Volume per atom of PtIr3Si3Ge (Pm) as a function of strain along [010] under uniaxial stress

At which strain along [010] under uniaxial stress does the volume per atom of PtIr3Si3Ge (Pm) reach 15.067 Å³, within 0.005 Å³? MACE-MPA-0 calculations in MACE answer this. The entries for this crystal cover 0, +0.8, +1.6 and +2.4 % and no other settings.

The search begins at +2.4 % with a result of 15.134 Å³. The value so far is too high. Since stretching a crystal usually gives it more volume, the next run uses +0.8 %, which gives 15.068 Å³. The result meets the target of 15.067 Å³ within the tolerance. The search is complete.